Finding the biaxial strain in the (0001) plane that gives MgZnSeS (P3m1) a chosen band gap

Runs in FLEUR with revPBE are used to find the biaxial strain in the (0001) plane at which the band gap of MgZnSeS (P3m1) comes to 1.77 eV, to within 0.01 eV. The structures had been relaxed beforehand with PBE. No setting other than 0, +1, +2 and +3 % can be run.

First run at 0 %: the result is 1.79 eV. The first run used the setting at one end of the range, and its value was too high. Only settings on one side remain, so +2 % is next. It gives 1.74 eV. A straight line through the last two runs reaches the target at about +0.8 %. The nearest available setting, +1 %, gives 1.77 eV. This is close enough, and the search ends.